Looking through crystals of three elements for a given mean nearest-neighbour distance

I want to find which of 9 crystals of three elements has a mean nearest-neighbour distance of 2.40 Å, within 0.03 Å. I calculate the mean nearest-neighbour distance one candidate at a time with LDA in CP2K 2026.2.

Each candidate is listed with its mean atomic mass, known beforehand.

| candidate | mean atomic mass (u) |
|---|---|
| V2Ge2Te5 (P-3m1) | 98 |
| Ga6PN5 (P-6m2) | 43 |
| Ga3Sb2As (P3m1) | 88 |
| Cd2TeSe (Pmn2_1) | 108 |
| SiPbSb2 (R3m) | 120 |
| CdSiAs2 (Aem2) | 73 |
| AlB3As4 (P-43m) | 45 |
| ZnCd3Se4 (P3m1) | 90 |
| YGa2N3 (P3m1) | 45 |

In earlier results for crystals of three elements, the mean atomic mass and the mean nearest-neighbour distance mostly rise together, with a higher mean atomic mass usually meaning a larger mean nearest-neighbour distance. This guides my choice.

1. I start with Cd2TeSe, which gives 2.66 Å.
2. The result is too high. Next is Ga3Sb2As, whose mean atomic mass is lower at 88 u, and it gives 2.53 Å.
3. Going by a straight line through the last two results, the target lies near a mean atomic mass of 68 u. The closest remaining candidate is CdSiAs2, at 73 u, which gives 2.39 Å.

The result is close enough to 2.40 Å, which makes this the crystal I was after.